This section looks for the biaxial strain in the (001) plane at which the volume per atom of Ta3Nb3Br16 (Cm) comes to 25.461 Å³ (to within 0.030 Å³). The calculations use SevenNet-l3i5+D3(BJ) in SevenNet. Runs are possible at -0.5, 0, +0.5 and +1 % and at no other settings.

The first run, at -0.5 %, gives 25.272 Å³. So far the result is too low. Given that stretching a crystal usually gives it more volume, the setting on the side indicated is +0.5 %, and it yields 25.654 Å³. A straight line through the last two runs reaches the target at about -0.01 %. The nearest available setting is 0 %, which gives 25.462 Å³. That meets the target: at 0 % the result is 25.462 Å³, found after three runs.